Which of the films that contain sulfur has the wanted electron affinity

Which of 13 films that contain sulfur has an electron affinity of 3.937 eV, within 0.090 eV? I calculated the electron affinity for one candidate at a time, using PBE in SIESTA 5.4.2. These values rest on structures relaxed with r2SCAN. Below is the band gap of each candidate, taken from earlier calculations.

| candidate | crystal structure | film | band gap (eV) |
|---|---|---|---|
| Cd2HgSeS2(010) | Cm | 4.1 Å | 2.034 |
| InCuSeS(010) | Cc | 11.9 Å | 0.712 |
| ZnHg2TeS2(100) | Imm2 | 6.4 Å | 1.559 |
| BiS2(001) | C2/m | 22.0 Å | 1.189 |
| CuSbS2(100) | Pnma | 9.0 Å | 0.341 |
| KYS2(11-20) | R-3m | 8.1 Å | 2.468 |
| BaTeS2(100) | P-42_1m | 10.8 Å | 1.035 |
| Zn2SeS(11-20) | P3m1 | 3.9 Å | 3.546 |
| BaSnS2(010) | P2_1/c | 12.5 Å | 1.978 |
| Zn5TeSe2S2(100) | Imm2 | 8.0 Å | 1.863 |
| ZnCdSeS(11-20) | R3m | 4.0 Å | 2.587 |
| Cs2S3(100) | Cmc2_1 | 15.1 Å | 1.505 |
| NaLuS2(11-20) | R-3m | 3.9 Å | 3.128 |

Earlier results for films that contain sulfur point to a rule that holds for most of them: a larger band gap goes with a smaller electron affinity. The candidates were picked on that basis.

NaLuS2(11-20) comes first. The calculation gives 2.356 eV. The result is below the target, so I took ZnHg2TeS2(100), with a smaller band gap of 1.559 eV. It gives 3.966 eV. This is the crystal in question. The search is finished after two runs.